**Screening crystals of space group Pmm2 by maximum zone-centre phonon frequency without LO shift**

We search 12 crystals of space group Pmm2 for a maximum zone-centre phonon frequency without LO shift of 267.58 cm⁻¹, within 20.00 cm⁻¹. Each candidate is calculated in turn with SevenNet-0 in SevenNet.

The mean atomic mass of each candidate is already known. It is listed below.

```
candidate  mean atomic mass (u)
TaNbCN                    74.97
Mg2HfTiO6                 37.10
BaHf2PbO6                 79.75
ScNbPb2O6                 64.83
WMoSiN                    80.47
Ru11Mo                   100.64
ZrMoN2                    53.80
ZrHf3Se8                 104.87
LiAlPb2O6                 54.43
MgHf2Nb                  118.55
GaInSbP                   84.32
ZrNb3O8                   41.49
```

Among crystals of space group Pmm2, earlier results link a higher mean atomic mass to a lower maximum zone-centre phonon frequency without LO shift in most cases. We use this to choose. The first candidate is BaHf2PbO6. Its maximum zone-centre phonon frequency without LO shift comes out at 699.64 cm⁻¹. The result exceeds the target. We move to MgHf2Nb, with a higher mean atomic mass of 118.55 u, and get 252.86 cm⁻¹. This is the crystal sought. The search ends after two runs.